We want the strain along [0001] under uniaxial stress at which the mean nearest-neighbour distance of Si5Ge (P3m1) reaches 2.3489 Å, within 0.0010 Å. PET-OMAD-S calculations in UPET answer this. Only a fixed set of settings is available: -2, -1, 0, +1 and +2 %.

The search starts at -2 %, with a result of 2.3402 Å. Here stretching a crystal usually moves its atoms apart. Our result is too low, so -1 % is the sensible next step. It yields 2.3487 Å. We are within the tolerance now, and the search stops after two runs.